This record follows a search for the biaxial strain in the (001) plane that brings the volume per atom of ZrCS (C2/m) to 15.070 Å³, within 0.040 Å³. All runs used PET-OMat-S in UPET 0.3.1. Calculations are available only at the following settings: -2, -1, 0, +1 and +2 %.

The first run, at +2 %, gives 15.441 Å³.
The value so far is too high. Since stretching a crystal usually gives it more volume, the next run moves to +1 %, which gives 15.246 Å³.
From a linear estimate based on the last two runs, the target should lie at about +0.1 %. Running at 0 %, the closest available setting, gives 15.048 Å³.
Since this is within the tolerance, the search is complete.